The exercise asked which of 12 crystals of space group I4/mmm had a volume per atom of 16.27 Å³, within 0.40 Å³. The volume per atom was calculated with LDA in CP2K, one candidate at a time. Before any runs were made, the mean atomic mass of every candidate was available, and the table listed it.

```
candidate  mean atomic mass (u)
Rb2HgF4                    63.9
Bi2SeO2                   105.8
Al2SeO2                    33.0
TiAl2                      33.9
Mg2ZnO3                    27.0
Zn2Sn3O5                   56.7
TiGe2                      64.4
CaHg2P2                   100.6
Sn5S4O                     73.8
Mg3Zn2S5                   36.4
YNi2B2C                    40.0
Zn2Cd3O5                   54.8
```

Among crystals of space group I4/mmm, earlier results showed that the volume per atom was mostly larger where the mean atomic mass was higher. The search followed this trend. Starting with CaHg2P2, we found a volume per atom of 21.31 Å³. Being too high, the result led to the choice of TiGe2, a crystal with a lower mean atomic mass of 64.4 u, which yielded 16.30 Å³. The result was within the tolerance of the target, which identified this crystal as the one sought.